# Locating a target mean nearest-neighbour distance for TiMoN2 (P-6m2) by scanning the biaxial strain in the (10-10) plane

We determine the biaxial strain in the (10-10) plane at which the mean nearest-neighbour distance of TiMoN2 (P-6m2) reaches 2.1237 Å within 0.0020 Å, using PBE calculations in SIESTA 5.4.2. The accessible settings are limited to -3, -2, -1 and 0 %.

Initially, at -1 %, the value is 2.1474 Å. The value so far is too high. Since stretching a crystal usually moves its atoms apart, the next run uses -3 % and gives 2.1231 Å. This lies within the tolerance of the target, so the search ends after two runs. Between the runs, interpolation puts exactly 2.1237 Å at approximately -2.95 %.